We go through 11 crystals with the fluorite structure one at a time, computing the maximum zone-centre phonon frequency without LO shift with vdW-DF-cx in SIESTA, until one lands within 10.00 cm⁻¹ of 266.87 cm⁻¹.

Earlier calculations supply the volume per atom of the candidates. They appear in the following table.

```
candidate  volume per atom (Å³)
TiSi2                    17.581
SnO2                     11.399
MgF2                     10.389
ZrO2                     10.967
RuSi2                    15.300
ZrS2                     20.085
LuH2                     10.227
NiSi2                    13.414
CoSi2                    12.807
TiO2                      9.217
ZrSe2                    23.662
```

Earlier results for crystals with the fluorite structure show that those with a larger volume per atom mostly have a lower maximum zone-centre phonon frequency without LO shift. This guides the choice of candidates.

The calculation for CoSi2, our first pick, gives 352.11 cm⁻¹. Since the value is too high, we try NiSi2, which has a larger volume per atom (13.414 Å³). Result: 332.32 cm⁻¹. The result lies above the target. Next is RuSi2, whose volume per atom is larger (15.300 Å³), and it yields 266.75 cm⁻¹. This crystal is the one the search looks for, so it stops here.